This search looks for the biaxial strain in the (0001) plane at which the density of SiSn (R3m) equals 4.578 g/cm³, with a tolerance of 0.005 g/cm³. The calculations are done with PBEsol in VASP 6.6.1. Calculations are available only at -1.5, -1, -0.5 and 0 %.

The search begins at 0 %, which gives 4.542 g/cm³. So far the result is too low. It is known that stretching a crystal usually lowers its density. The search therefore moves to -1 %, which gives 4.610 g/cm³. A straight line through the last two runs reaches the target at about -0.53 %. The nearest available setting is -0.5 %, which gives 4.576 g/cm³. This meets the tolerance. The search is complete.